Among 11 crystals of space group I-4m2, we seek one whose elastic constant C11 is 229 GPa, to within 10 GPa. Runs in SevenNet 0.13.0 with SevenNet-l3i5 give the elastic constant C11 candidate by candidate. The volume per atom of each candidate is known from earlier calculations and appears below.

| candidate | volume per atom (Å³) |
|---|---|
| LaTaSi2O8 | 12.03 |
| Al5In2P7 | 22.35 |
| MgCd2Se2S | 27.71 |
| LaSiGe | 23.08 |
| AlCuRu2 | 13.59 |
| Co2PtIr | 13.04 |
| AlCoCuIr | 12.72 |
| Ga4InAs5 | 24.93 |
| ScTaSi2O8 | 10.65 |
| YTaSi2O8 | 11.32 |
| Si3Ge5Sn2 | 24.59 |

The choice follows a trend seen in earlier results for crystals of space group I-4m2. Those with a larger volume per atom mostly have a lower elastic constant C11.

The first calculation treats Al5In2P7 and yields 134 GPa. The result falls short of the target. We move to a smaller volume per atom and pick AlCuRu2 (13.59 Å³), which gives 228 GPa. That is within the tolerance, so this crystal is the one sought. The search stops here.